The question here is at which biaxial strain in the (0001) plane the in-plane stress of IrSn (NiAs type) reaches -1.949 GPa, to within 0.400 GPa. We answer it with r2SCAN calculations in the unnamed plane-wave code. The set of possible runs is fixed: -1.6, -0.8, +0.8 and +1.6 %.

At -1.6 %, the first value obtained is -4.318 GPa.

The value so far is too low. Since more stretching needs more tensile stress, the next run moves to -0.8 %, which gives -2.101 GPa.

That is within the tolerance, and the search is complete.